### Step by step: reaching a chosen strain normal to the plane in CuCl (wurtzite) by changing the biaxial strain in the (0001) plane

We want to find the biaxial strain in the (0001) plane at which CuCl (wurtzite) has a strain normal to the plane of 0.5 %, allowing 0.1 % either way. Each run is a calculation with GFN1-xTB in tblite. Runs are available at -1, -0.5, +0.5 and +1 % and at no other settings.

The first run, at +1 %, gives -1.1 %. The result is too low, and a crystal that is stretched in a plane usually gets thinner across it. Following that, we choose -0.5 % for the next run and obtain 0.5 %. We are now close enough to the target of 0.5 %, and the search is complete after two runs.